Here the strain along [1-100] under uniaxial stress is varied until the mean nearest-neighbour distance of SrAl2GaSi (P-3m1) lies within 0.001 Å of 2.682 Å. Every run uses r2SCAN and the unnamed program. It should be borne in mind that the computations are limited to -2, -1, 0, +1 and +2 %.

The first run, at 0 %, gives 2.688 Å.

It is known that stretching a crystal usually moves its atoms apart. With the present result too high, that points us towards -1 %, and the calculation there gives 2.682 Å. This meets the target of 2.682 Å within the tolerance, and the search ends after two runs.